## Volume per atom of SiC (P3m1) as a function of biaxial strain in the (11-20) plane

Target: volume per atom of SiC (P3m1) equal to 9.72 Å³ (tolerance 0.03 Å³). Varied: biaxial strain in the (11-20) plane. Method: Tersoff, LAMMPS 22 Jul 2025. No runs are provided outside the set -2, -1, 0, +1 and +2 %.

Run 1: 0 %, result 10.09 Å³. -2 % is chosen next. The value so far is too high, and stretching a crystal usually gives it more volume. The run with -2 % gives 9.74 Å³. This is within the tolerance, and the search ends.